## Minimum optical phonon frequency of Sb (R-3m) as a function of shear strain between [0001] and [1-100]

The aim is to set the shear strain between [0001] and [1-100] so that Sb (R-3m) reaches a minimum optical phonon frequency of 82.50 cm⁻¹, to within 1.00 cm⁻¹. Calculations with PBEsol in VASP are used for this. Bear in mind that the runs are limited to 0, +2.25, +4.5 and +6.75 %.

A first calculation at +4.5 % gives 73.67 cm⁻¹. That is too low. One run cannot show which way to go, so we try a second setting, at 0 %. It gives 88.42 cm⁻¹.

Fit a straight line to the last two points. It meets the target at about +1.8 %. So the next run is at +2.25 %, the nearest setting, and gives 82.00 cm⁻¹. This meets the target of 82.50 cm⁻¹. We stop here.